The search looked for a minimum direct gap of 6.601 eV, within 0.200 eV, among 9 crystals with the spinel structure. Each candidate was calculated in turn in GPAW 26.7.0 at the GLLB-SC level. All crystals were taken in structures that had already been relaxed with PBE.

Each candidate's mean atomic mass had been known before the search and is given here.

| candidate | mean atomic mass (u) |
|---|---|
| ZnAl2O4 | 26 |
| Al2CdS4 | 42 |
| Na2WO4 | 42 |
| Mg2SnO4 | 33 |
| In2CdO4 | 58 |
| Al2HgS4 | 55 |
| ZnAl2S4 | 35 |
| CaBi2O4 | 75 |
| ZnIn2O4 | 51 |

Earlier results for crystals with the spinel structure showed that those with a higher mean atomic mass mostly had a smaller minimum direct gap, and this guided the choice of candidates.

The first candidate was CaBi2O4, whose minimum direct gap came out as 3.729 eV. A candidate with a lower mean atomic mass was needed because the result was too low. ZnIn2O4, with 51 u, gave 2.925 eV. The result for ZnIn2O4 moved away from the target, against the rule of thumb, so the mean atomic mass was not all that counted. To raise the value, ZnAl2O4 was calculated next, its mean atomic mass being 26 u and thus lower. The result was 6.464 eV. The target was reached by ZnAl2O4, at 6.464 eV.